**Finding the biaxial strain in the (0001) plane at which MoN (WC type) reaches a target volume per atom**

For MoN (WC type), the aim is to find the biaxial strain in the (0001) plane at which the volume per atom comes to 10.43 Å³, within 0.02 Å³, using rSCAN calculations in VASP. Only the settings 0, +0.8, +1.6 and +2.4 % were available for the runs.

The first run, at 0 %, gives 10.07 Å³. It is known that stretching a crystal usually gives it more volume. With the present value too low, the next run therefore uses +1.6 %, which yields 10.30 Å³. According to a linear estimate from the last two runs, the target lies near +2.50 %. The closest available setting, +2.4 %, gives 10.42 Å³. This is within the tolerance, so the search ends here.